The strain along [001] under uniaxial stress at which the phonon-limited electron mobility at 300 K along the stress of Ca3SbN (Pm-3m) reaches 312.32 cm²/(V s), within 9.00 cm²/(V s), is determined from PBEsol calculations performed with Quantum ESPRESSO 7.5. Mobilities combine HSE06 bands (VASP) with GGA electron–phonon couplings (Quantum ESPRESSO). The search was confined to the discrete settings -1.6, -0.8, 0, +0.8 and +1.6 %.

The first run, at +0.8 %, gives 264.17 cm²/(V s). Since the value is too low and its dependence on the setting is not yet known, a run at 0 % is added, giving 188.60 cm²/(V s).

The target is estimated at roughly +1.31 % by a straight line through the last two points. The calculation is performed at the nearest available setting, +1.6 %, giving 307.42 cm²/(V s). The target of 312.32 cm²/(V s) is thus met within the tolerance, and no further runs were required.